### Estimated Vickers hardness across crystals that contain gallium

I used LDA in GPAW to find which of 11 crystals that contain gallium reaches an estimated Vickers hardness of 7.41 GPa. The tolerance was 0.20 GPa, and each run covered one candidate.

The volume per atom of every candidate is already known from earlier calculations. I have listed them below.

| candidate | structure | volume per atom (Å³) |
|---|---|---|
| Ga3InAs4 | P-43m | 23.477 |
| GaIn3Sb4 | P-43m | 31.734 |
| Al2GaAs2P | I-4m2 | 21.568 |
| Ga4SbAs2P | P-42m | 22.987 |
| GaB2SbAs2 | P3m1 | 17.583 |
| Ga3InSb4 | P-43m | 28.979 |
| GaP | zinc blende | 20.070 |
| GaIn2SbAs2 | I-4m2 | 27.350 |
| AlGaAsP | I2_12_12_1 | 21.172 |
| GaAlP2 | P3m1 | 20.084 |
| Ga2AsP | P-4m2 | 21.156 |

I went by a trend seen in earlier results for crystals that contain gallium. Those with a larger volume per atom mostly have a lower estimated Vickers hardness.

I started with Ga3InAs4, which gives 5.85 GPa. That is too low. So the next candidate has a smaller volume per atom: GaAlP2, at 20.084 Å³. It gives 7.32 GPa. So this is the crystal that meets 7.41 GPa.